Finding a target ionisation energy among films that contain lithium

The task is to find which of 13 films that contain lithium has an ionisation energy of 5.225 eV, within 0.200 eV. We calculate the ionisation energy one candidate at a time with PBE in VASP 6.6.1. Before these runs, PBEsol relaxes each crystal structure.

The following table gives the band gap of the candidates, taken from earlier calculations.

```
candidate        crystal structure    film  band gap (eV)
LiAuTe4(010)                  P2/c   4.4 Å            0.9
Li4PCl(11-20)                 R-3m   8.4 Å            1.4
LiMgN(001)                    Pnma  10.0 Å            0.4
LiCuBrCl(11-20)               P3m1   9.7 Å            2.2
Li3AuS2(010)                  Ibam  11.2 Å            2.2
LiBeAs(100)                 P4/nmm  14.9 Å            1.2
NaLiCl2(110)                P4/mmm  10.7 Å            5.4
LiTaO3(11-20)                  R3c  10.3 Å            3.5
LiGaO2(11-20)                 R-3m   4.4 Å            2.0
Li3Al2GaO6(010)               C2/m  12.8 Å            3.5
LiNbO3(11-20)                  R3c  10.3 Å            3.1
RbNaLi2O2(100)              Pmn2_1   5.2 Å            1.4
Li2AlGaO4(010)                C2/m   7.1 Å            2.7
```

Earlier results show a trend within films that contain lithium. A larger band gap mostly comes with a higher ionisation energy, which points to the next candidate. The search begins with NaLiCl2(110). Its ionisation energy comes out at 6.741 eV. Above target. Next comes Li3Al2GaO6(010), with a smaller band gap (3.5 eV), and the result is 5.972 eV. The result exceeds the target. We move to a smaller band gap and take LiNbO3(11-20) (3.1 eV), which yields 6.926 eV. The result for LiNbO3(11-20) moves away from the target, against the rule of thumb, so band gap is not the only factor. The search continues. To bring the value down, we pick a crystal with a smaller band gap, Li4PCl(11-20) at 1.4 eV. It gives 3.971 eV. Too low. The next choice is Li2AlGaO4(010), with a larger band gap of 2.7 eV, and it returns 5.783 eV. Too high. The next choice is LiCuBrCl(11-20), with a smaller band gap of 2.2 eV, and it returns 5.144 eV. That value meets the target, which identifies this crystal and ends the search.